Target: a density of 5.5 g/cm³, within 0.1 g/cm³. Candidates: 8 crystals with the zinc-blende structure. Each is calculated in turn with PW91 in VASP.

The following table gives each candidate with its mean atomic mass, known beforehand.

| candidate | mean atomic mass (u) |
|---|---|
| AlAs | 51 |
| CdTe | 120 |
| GaSb | 96 |
| GaAs | 72 |
| InAs | 95 |
| BeTe | 68 |
| HgSe | 140 |
| BAs | 43 |

The choice of candidates relies on earlier results for crystals with the zinc-blende structure. There, the density mostly rises with the mean atomic mass. Those with a higher mean atomic mass mostly have a higher density.

1. The first candidate is GaAs. Its density comes out as 5.1 g/cm³.
2. The last result is too low. A crystal with a higher mean atomic mass is next. This is InAs, with a mean atomic mass of 95 u. It gives 5.3 g/cm³.
3. By a straight line through the last two points, the target needs a mean atomic mass of about 118 u. Of the remaining crystals, CdTe is closest with 120 u. It yields 5.5 g/cm³.

This is the crystal looked for. The search concludes.